Data for V2Se5 (I4/mmm): mean nearest-neighbour distance against pressure

The pressure at which the mean nearest-neighbour distance of V2Se5 (I4/mmm) comes to 2.28 Å, within 0.01 Å, is sought. Calculations were performed with PBE in VASP. No settings other than 0, 2, 4 and 6 GPa were considered in the calculations.

The search is started at 6 GPa, where 2.26 Å is obtained. The next run used 4 GPa, which gave 2.28 Å. This setting was chosen on the side indicated by physics, since pressure usually brings the atoms closer together and the preceding value was too low. This value lies within the tolerance, so the search was concluded after two runs.